This part of the data set records a search for the pressure that brings the lattice parameter a of YS (rock salt) to 5.5150 Å, to within 0.0020 Å, using calculations with PBE in CP2K. Runs can be carried out at 0, 0.5, 1 and 1.5 GPa and at no other settings.

The first run, at 0 GPa, gives 5.5281 Å. The value so far was too high, and since pressure usually shortens the lattice parameters, the search moved to 0.5 GPa, which gave 5.5187 Å. Moving in the same direction as before, since the previous step fell short, the next run at 1 GPa yields 5.5095 Å. Although the target of 5.5150 Å lies between the results of 0.5 GPa and 1 GPa, which are neighbours among the available settings, neither result is within the tolerance, so no setting was found. Of the two, 0.5 GPa is closer, at 5.5187 Å, and a straight line through both results reaches the target near 0.70 GPa.